The question here is which of 12 single layers has a minimum direct gap of 2.87 eV, within 0.08 eV, with the minimum direct gap calculated for one candidate at a time at the WC level in Quantum ESPRESSO.

For each of the candidates, the mean nearest-neighbour distance has already been calculated in earlier work, and these values are collected in the table below.

```
candidate  mean nearest-neighbour distance (Å)
MoSe2                                   2.5185
Bi2Se3                                  2.8857
ZnCl2                                   2.4517
PbO                                     2.2279
In2SeS                                  2.5823
SbAsTe2Se                               2.8733
Bi2S3                                   2.7711
Al2SeS                                  2.3824
Ga2SeS                                  2.3967
GeS                                     2.3784
ScBiTeSe2                               2.8204
GeSe                                    2.5074
```

Earlier results for single layers show that those with a larger mean nearest-neighbour distance mostly have a smaller minimum direct gap, and this trend guided the choice of candidates.

1. In2SeS is taken as the first candidate and yields 1.82 eV.
2. Since the target is undershot, the next candidate is GeS, whose mean nearest-neighbour distance is smaller at 2.3784 Å, and it returns 1.41 eV.
3. The value for GeS departs from the target rather than approaching it, a reminder that the mean nearest-neighbour distance is not the only factor involved. Since the target is undershot, the next candidate is PbO, whose mean nearest-neighbour distance is smaller at 2.2279 Å, and it returns 2.90 eV.

The crystal thus satisfies the requirement, and the search concluded after three runs.